The task is to find the pressure at which Sc2SiGeO7 (Cm) has a band gap of 4.997 eV, to within 0.020 eV. The calculations use revTPSS in VASP. Before these calculations, the structures had been relaxed with PBE, which is not the method used for the values here. The available settings are 0, 4, 8 and 12 GPa, and no others can be used for a run.

Our first calculation is at 4 GPa. It gives 4.738 eV. Too low. With only one point we do not yet know which way to move, so we run at 8 GPa and get 4.874 eV. Fitting a straight line through the last two results gives about 11.6 GPa. The next run is at 12 GPa, as close as we can get, and it gives 4.999 eV. Since this lies within the tolerance, we stop here.

All the runs above appear in the table below, in the order in which they were performed.

<table>
<tr><th>pressure (GPa)</th><th>band gap (eV)</th></tr>
<tr><td>4</td><td>4.738</td></tr>
<tr><td>8</td><td>4.874</td></tr>
<tr><td>12</td><td>4.999</td></tr>
</table>